Among 9 crystals of three elements, a crystal is sought whose estimated Vickers hardness is 5.28 GPa ± 0.10 GPa. Candidates are calculated one by one with MACE-MPA-0 in MACE.

Values of volume per atom for the candidates, from earlier calculations:

| candidate | structure | volume per atom (Å³) |
|---|---|---|
| Al4Sb3As | P-43m | 28.10 |
| GaIn3As4 | Pmm2 | 28.23 |
| GaIn3Sb4 | Amm2 | 34.49 |
| Al3InN4 | P-43m | 11.81 |
| Si2Ge3Sn | I-4m2 | 23.87 |
| GeSn6C5 | P31m | 18.10 |
| Al3In2As5 | Imm2 | 25.58 |
| Al8SbP7 | R3m | 21.59 |
| Al5BAs6 | P3m1 | 22.08 |

In earlier results for crystals of three elements, the estimated Vickers hardness mostly falls as the volume per atom rises: a larger volume per atom goes with a lower estimated Vickers hardness. The candidates are chosen accordingly.

The first run, on Si2Ge3Sn, yields 4.25 GPa. The value is below the target, which calls for a smaller volume per atom. Al8SbP7, at 21.59 Å³, gives 6.00 GPa. From a straight line through the two latest results, the volume per atom sought is about 22.53 Å³, so Al5BAs6, whose volume per atom of 22.08 Å³ is nearest among those remaining, is calculated next. It gives 4.85 GPa. Search for 5.28 GPa: closed without a match. The volume per atom sought lies between 21.59 Å³ and 22.08 Å³, as inferred from the results so far and from the search rule. No remaining candidate lies in that interval. Best result: 4.85 GPa, for Al5BAs6.